# Finding the biaxial strain in the (010) plane that gives SnO (Pmn2_1) a chosen minimum direct gap

Our task is to find the biaxial strain in the (010) plane that brings the minimum direct gap of SnO (Pmn2_1) to 2.86 eV, within 0.02 eV. Each trial is a calculation with HSE06@PBE, run in GPAW. Before these calculations, each structure had been relaxed with rVV10. Only a fixed set of settings can be run: -2.4, -1.2, 0, +1.2 and +2.4 %.

The first run, at −2.4 %, gives 2.60 eV. The opening run, at one extreme of the settings, fell short of the target. Because of this, only settings on one side are left. We try −1.2 % next and obtain 2.69 eV. From the last two points, a straight line predicts the target at roughly +1.1 %. At +1.2 %, the nearest available setting, we get 2.85 eV. That is close enough to 2.86 eV, and we can stop here.